This section records a search for the biaxial strain in the (001) plane that brings the band gap of CaPbTe2 (P4/mmm) to 1.01 eV, with a tolerance of 0.01 eV. All runs use optB88-vdW in CP2K. Calculations are available only at the following settings: 0, +0.8, +1.6 and +2.4 %.

The first run, at 0 %, gives 1.18 eV. With the first value too high at an end of the available range, all remaining settings lie on one side of it. Next comes +0.8 %, at which the result is 1.13 eV. The last two runs, joined by a straight line, point to about +2.72 %. The nearest setting that can be used is +2.4 %, giving 1.01 eV. With 1.01 eV at +2.4 %, the target is reached.